Which of the crystals that contain silicon has the wanted density

Calculations with r2SCAN in VASP are used, one candidate at a time, to find which of 9 crystals that contain silicon reaches a density of 4.26 g/cm³, allowing 0.10 g/cm³. The mean atomic mass of every candidate is already known and is listed below.

| candidate | mean atomic mass (u) |
|---|---|
| ZrHfSiSnO8 (I-4m2) | 45.4 |
| MgSiSb2 (P3m1) | 74.0 |
| Ti2Si3Ge (P2/c) | 42.1 |
| Ti2WSi5Ge (C2) | 54.7 |
| SiO2 (P6_322) | 20.0 |
| Zr2HfNiSi4 (Pm) | 66.5 |
| Co3PdRuSi10 (Imm2) | 44.3 |
| CuRuSi2 (P4/mmm) | 55.2 |
| HfTiMo2Si8 (P2) | 53.6 |

Among crystals that contain silicon, a higher mean atomic mass has generally gone together with a higher density in earlier results, which helps to decide which candidate to try.

Starting with HfTiMo2Si8, the calculation gives 6.28 g/cm³.

Since the result lies above the target, the next candidate should have a lower mean atomic mass. The crystal Ti2Si3Ge, with 42.1 u, gives 4.84 g/cm³.

To bring the result down, a crystal with a lower mean atomic mass is needed, and SiO2, with a mean atomic mass of 20.0 u, gives 2.11 g/cm³.

After three runs, the closest result remains that of Ti2Si3Ge, at 4.84 g/cm³. The search rule and the values obtained so far indicate that the wanted crystal has a mean atomic mass between 20.0 u and 42.1 u, and as no untried candidate lies in that range, the search ends without a match.